Finding the share of Cu replaced by Al that gives ScCu (CsCl type) a chosen mean nearest-neighbour distance

Let's find the share of Cu replaced by Al at which the mean nearest-neighbour distance of ScCu (CsCl type) hits 2.84 Å, within 0.01 Å. We use the unnamed code with r2SCAN for each run. The settings we can run are 0, 25, 50, 75 and 100 %, and those are the only ones available to us.

Starting at 100 %, we get 2.92 Å. Starting at the edge of the available settings gave a value above what we want. Nothing lies past that edge, so the search can only continue inward, with 50 %. That run gives 2.88 Å. The direction was right, the step was too small. So we continue to 25 % and get 2.84 Å. This result is close enough to the target of 2.84 Å, which ends the search.